# Searching over the share of Se replaced by Te for a target density of states near the Fermi level in GeSnSe4 (single layer)

Here the aim is to adjust the share of Se replaced by Te until the density of states near the Fermi level of GeSnSe4 (single layer) comes within 0.020 states/eV per atom of 0.343 states/eV per atom. Each run is a calculation with PBE in VASP 6.6.1. The calculations can be carried out only at the following settings: 25, 50, 75 and 100 %.

The first run, at 75 %, gives 0.620 states/eV per atom. This is too high. Since a single run does not tell us in which direction to go, we make a second run at 25 %, which gives 0.342 states/eV per atom. With this result the target is met within the tolerance. In total the search required two runs.